The aim is to identify the share of Te replaced by Se for which ZnCd3Te4 (P-43m) exhibits a formation energy of -0.56 eV/atom within 0.01 eV/atom. The calculations employ LDA as implemented in VASP 6.6.1. Calculations could be carried out only at 0, 25, 50, 75 and 100 %.

The first run, at 50 %, gives -0.44 eV/atom. Because the value is too high and one run alone does not reveal which way to proceed, a second calculation at 100 % is carried out. It returns -0.56 eV/atom. This falls within the tolerance, and the search is accordingly concluded.